### Pressure as a route to a target band gap in AlGa2InO6 (Cm)

The pressure is varied until the band gap of AlGa2InO6 (Cm) comes to 3.03 eV, within 0.04 eV. The runs use r2SCAN in VASP. The crystal structures were relaxed beforehand with PBE. Only 0, 3, 6, 9 and 12 GPa are possible as settings for the runs.

Starting at 3 GPa, the calculation gives 2.48 eV.

The value lies below the target. Since the direction is not yet known, a second run follows at 9 GPa. It gives 3.05 eV. This is within the tolerance, and the search ends after two runs.